The aim here is to find, among 9 crystals of space group P-6 that contain nitrogen, one with a formation energy of −1.312 eV/atom to within 0.060 eV/atom. Each candidate gets its own PBEsol calculation in GPAW, one after the other.

Earlier calculations already give the mean nearest-neighbour distance of each candidate, listed below.

```json
[
  {"candidate": "Si3Pb3N8", "mean nearest-neighbour distance (Å)": 1.8544},
  {"candidate": "Ta2MoN3", "mean nearest-neighbour distance (Å)": 2.0611},
  {"candidate": "Hf3Si3N8", "mean nearest-neighbour distance (Å)": 1.8321},
  {"candidate": "Si3Ge3N8", "mean nearest-neighbour distance (Å)": 1.7721},
  {"candidate": "TaVN2", "mean nearest-neighbour distance (Å)": 2.0316},
  {"candidate": "TaNbN2", "mean nearest-neighbour distance (Å)": 2.0727},
  {"candidate": "Ta5NbN6", "mean nearest-neighbour distance (Å)": 2.0763},
  {"candidate": "Si3Sn3N8", "mean nearest-neighbour distance (Å)": 1.8228},
  {"candidate": "Ge3Sn3N8", "mean nearest-neighbour distance (Å)": 1.9036}
]
```

Earlier results for crystals of space group P-6 that contain nitrogen show that those with a larger mean nearest-neighbour distance mostly have a lower formation energy. We use this to guide the choice.

1. We began with Si3Pb3N8, whose formation energy comes out at 0.058 eV/atom.
2. To bring the value down to the target, we chose a crystal with a larger mean nearest-neighbour distance, namely Ta5NbN6 at 2.0763 Å. The result is −1.338 eV/atom.

With −1.338 eV/atom, Ta5NbN6 meets the target, and the search ends after two runs.